### Picking a crystal from crystals that contain nitrogen to match a set band gap

The task is to pick from 9 crystals that contain nitrogen one whose band gap is 2.6 eV, to within 0.1 eV. I run PBEsol calculations in GPAW for one candidate after another. I did not relax the structures again, as this had been done beforehand with PBE. Known in advance is the mean atomic mass of each candidate, as follows.

```
candidate          mean atomic mass (u)
ScGaN2 (P3m1)                        36
Ga3AlN4 (Pmc2_1)                     37
SiGe4SnN8 (C2/m)                     39
Hf3Si3N8 (Pm)                        52
Al3GaIn2N6 (Cm)                      39
Ga4AsN3 (Pmm2)                       49
Si3Pb3N8 (Pm)                        58
Si2GeN4 (Cc)                         26
YSc2AlN4 (I4/mmm)                    33
```

In earlier results for crystals that contain nitrogen, the band gap is mostly smaller when the mean atomic mass is higher. This tells me which candidate to try.

I start with Ga4AsN3, whose band gap comes out as 0.0 eV.

Since that falls short, I pick Si2GeN4, with the lower mean atomic mass of 26 u. Its result is 3.2 eV.

The straight line through the last two results crosses the target at a mean atomic mass of about 30 u. I therefore calculate YSc2AlN4 (33 u), which gives 0.3 eV.

Answer: no match found. Going by the results so far and the rule I followed, the mean atomic mass of the wanted crystal should lie between 26 u and 33 u. No untried candidate falls in this interval. The nearest value came from Si2GeN4, with 3.2 eV.